# Adjusting the share of Y replaced by Sc to set the Young's modulus of YCu (CsCl type)

Using PBEsol in the unnamed plane-wave code, we seek the share of Y replaced by Sc for which the Young's modulus of YCu (CsCl type) comes to 97.48 GPa, allowing a tolerance of 0.90 GPa. Only the settings 0, 25, 50, 75 and 100 % were available for the calculations, and any answer must be drawn from them.

Starting at 75 %, the calculation returns 107.35 GPa. This is too high, and a single run does not show which way to go, so a second run is made at 25 %. It gives 97.35 GPa. That is close enough to the target of 97.48 GPa, and the search is complete after two runs. Interpolated between the calculated settings, the point giving exactly 97.48 GPa lies at about 25.7 %.